The minimum direct gap of Sr2TaBiO6 (Pmm2) as a function of pressure

The question for Sr2TaBiO6 (Pmm2) is which pressure puts its minimum direct gap at 2.128 eV, allowing 0.008 eV either way. We find out with PBEsol calculations in ABINIT 10.8.3. Only the settings 0, 2, 4 and 6 GPa were available for the calculations.

At 6 GPa, the first calculation gives 2.211 eV. Our first run used the outermost setting there is, and the value it gave is too high. That leaves just one side to explore, so we move on to 4 GPa, which yields 2.189 eV.

Going by a straight line through the last two runs, the target lies at about -1.5 GPa. So the next run is at 0 GPa, the nearest possible setting, which gives 2.112 eV. Between 0 GPa and 4 GPa the result crosses the target. At 2 GPa, in that range, we get 2.153 eV. The results for 0 GPa and 2 GPa, two neighbouring settings, bracket the target of 2.128 eV, but each lies outside the tolerance. The nearest is the one for 0 GPa, which gives 2.112 eV. A straight line between the two results crosses the target at about 0.8 GPa.